## Finding the pressure that gives MnS (wurtzite) a target maximum atomic spin moment

Goal: the pressure at which MnS (wurtzite) has a maximum atomic spin moment of 4.004 μB, within 0.030 μB. Calculations with PBEsol in GPAW 26.7.0. Runs are possible only at 0, 1.5, 3, 4.5 and 6 GPa.

Run 1, at 0 GPa, gives 4.170 μB. Too high at the first run, which used the outermost setting. The next run therefore uses 1.5 GPa and gives 4.107 μB.

A straight line through the last two runs reaches the target near 4.0 GPa. The nearest available setting is 4.5 GPa, which gives 3.906 μB. By a linear estimate the target lies at about 3.0 GPa. Next run at 3 GPa, the nearest setting: 3.992 μB. The target of 4.004 μB is met within tolerance, so the search stops here.